### Target mean nearest-neighbour distance of Te (Pm-3m) and the corresponding pressure

A mean nearest-neighbour distance of 3.121 Å, within 0.003 Å, was sought for Te (Pm-3m) by varying the pressure. All runs were performed with PBEsol in Quantum ESPRESSO. No settings other than 0, 1.5, 3 and 4.5 GPa can be used in the calculations.

A first run was made at 0 GPa and gave 3.146 Å.

Because pressure usually brings the atoms closer together, a value that is too high indicates on which side the next setting should lie. Accordingly, 1.5 GPa was tried, with a result of 3.121 Å.

The value agrees with the target of 3.121 Å within the tolerance, and the search was therefore stopped after two runs.